One of 9 crystals that contain selenium is wanted whose effective hole mass is 0.169 mₑ within 0.010 mₑ. The effective hole mass comes from PBEsol runs in VASP, one crystal per run. Earlier calculations give the following minimum direct gaps for the candidates.

| candidate | minimum direct gap (eV) |
|---|---|
| MgZn3Se4 (R3m) | 1.4 |
| Mg6Te5Se (P3m1) | 2.0 |
| Zn2AlAgSe4 (I-42m) | 1.1 |
| GeSeS (P1) | 1.9 |
| ZnBeCd2Se4 (Pmm2) | 1.1 |
| ZnCd7Se8 (P3m1) | 0.5 |
| Mg6TeSeS4 (P3m1) | 1.1 |
| BaPb3Se2S2 (R-3m) | 0.8 |
| Mg2Cd2SeS3 (P3m1) | 1.7 |

Guide for the choice: in earlier results for crystals that contain selenium, the effective hole mass was mostly larger where the minimum direct gap was larger.

1. The calculation for ZnBeCd2Se4, the first candidate, yields 0.232 mₑ.
2. Too high, so next comes a crystal with a smaller minimum direct gap: BaPb3Se2S2, at 0.8 eV. It gives 0.323 mₑ.
3. Against the rule of thumb, the value for BaPb3Se2S2 is further from the target. The minimum direct gap is clearly not the whole story. Since that is too high, ZnCd7Se8, with a smaller minimum direct gap of 0.5 eV, is next. Result: 0.168 mₑ.

This is the crystal that was looked for. Total: three runs.